We calculate the density of states near the Fermi level of 8 crystals that contain indium one by one with r2SCAN in VASP until one reaches 0.40 states/eV per atom within 0.01 states/eV per atom.

The table below collects the mean nearest-neighbour distance of every candidate from earlier calculations.

| candidate | structure | mean nearest-neighbour distance (Å) |
|---|---|---|
| In5Sb3As2 | R3m | 2.7317 |
| AgInTe2 | R-3m | 3.0000 |
| In2CuAu4Sn | Pmm2 | 2.7636 |
| In2Au2Bi | P3m1 | 2.8439 |
| Ga2In2BiAs3 | P3m1 | 2.5905 |
| InPd2 | P6_3/mmc | 2.6847 |
| Mg3InAg4 | R-3m | 2.8389 |
| In3AsP2 | I4/mmm | 2.7407 |

The choice follows a trend from earlier results for crystals that contain indium: where the mean nearest-neighbour distance is larger, the density of states near the Fermi level is mostly higher as well. The search starts at In5Sb3As2, whose density of states near the Fermi level is 0.03 states/eV per atom. This is too low, so we turn to a crystal with a larger mean nearest-neighbour distance: AgInTe2, with 3.0000 Å, which gives 0.47 states/eV per atom. We continue with In2Au2Bi, whose mean nearest-neighbour distance is smaller at 2.8439 Å, because the last result is too high. This yields 0.40 states/eV per atom. The calculation for In2Au2Bi gives 0.40 states/eV per atom, which meets the target. The search takes three runs.